**Finding a crystal with a chosen effective electron mass among crystals that contain nitrogen**

Which of 8 crystals that contain nitrogen has an effective electron mass of 0.157 mₑ, within 0.030 mₑ? To find out, I calculated the effective electron mass for one candidate at a time. I used mBJ in VASP 6.6.1. The atomic positions and cells were relaxed with LDA beforehand. The next table shows one value per candidate. It is the minimum direct gap, taken from earlier calculations.

| candidate | structure | minimum direct gap (eV) |
|---|---|---|
| Y2Sc4InN7 | Cm | 1.853 |
| GeSn2N4 | P2_1/m | 1.926 |
| Sc3In2N5 | Immm | 2.037 |
| Al5GaN6 | P31m | 5.097 |
| ScAlInN3 | P3m1 | 3.184 |
| In3BN4 | Cm | 0.887 |
| Hf5SiN8 | I-4 | 2.615 |
| Zr5SiN8 | I-4 | 2.087 |

The choice of candidate follows earlier results. For crystals that contain nitrogen, the minimum direct gap and the effective electron mass mostly rise together. The search begins with Al5GaN6. Its effective electron mass is 0.335 mₑ. The value lies above the target. A crystal with a smaller minimum direct gap is therefore next. This is ScAlInN3, at 3.184 eV. The result is 0.692 mₑ. For ScAlInN3, the value went further from the target. This does not fit the rule of thumb. The minimum direct gap alone does not decide the result. I continued the search. Since the value is too high, the search moves to a smaller minimum direct gap. The next candidate is Y2Sc4InN7, with 1.853 eV. It gives 0.409 mₑ. The last result is above the target. So I looked for a smaller minimum direct gap. In3BN4 has a minimum direct gap of 0.887 eV and gives 0.169 mₑ. The result lies within the tolerance. This crystal is the answer, found after four runs.